The question was at which strain along [100] under uniaxial stress the volume per atom of MnFe2Co (C2/m) reaches 11.53 Å³, to within 0.01 Å³. I've tried to answer it with MEAM calculations in LAMMPS 22 Jul 2025. The set-up only allows runs at -3.6, -2.4, -1.2 and 0 %, so I can't check any intermediate values.

At 0 %, the starting point, the result was 11.68 Å³.

Because stretching a crystal usually gives it more volume, a value that is too high tells you which side of the range to search. I therefore went to −1.2 % and got 11.62 Å³.

Since the value moved towards the target without reaching it, I carried on in the same direction to −3.6 %, which gave 11.53 Å³.

That falls within the tolerance, so no further runs were needed.